The runs below seek the biaxial strain in the (0001) plane at which Hf2NbMoN4 (P3m1) has a density of states near the Fermi level of 0.50 states/eV per atom, within 0.01 states/eV per atom. All of them were carried out with LDA in SIESTA 5.4.2. The calculations start from crystal structures that had previously been relaxed with PBE. Calculations in this data set can be run only at -1.6, -0.8, 0, +0.8 and +1.6 %, and no intermediate settings are available.

The search begins at 0 %, where the result is 0.48 states/eV per atom. Being too low, this first value calls for a second run to find the direction. At +1.6 % the result is 0.53 states/eV per atom. From a straight line through the previous two points, the target should lie at about +0.64 %. The run at +0.8 %, the closest setting available, returns 0.50 states/eV per atom. The result falls within the tolerance around the target 0.50 states/eV per atom, which ended the search after three runs.